This record addresses the following question: at which biaxial strain in its plane does the mean nearest-neighbour distance of WSe2 (single layer) reach 2.537 Å, within 0.001 Å? The answer is determined by calculations with PBEsol in ABINIT. Calculations are available only at the following settings: 0, +1, +2 and +4 %.

The run at 0 %, the first of the series, gives 2.525 Å. As stretching a crystal usually moves its atoms apart, and the value obtained so far was too low, the search continued with +2 %. The result was 2.537 Å. With this result the target of 2.537 Å is met within the tolerance, and the search ends.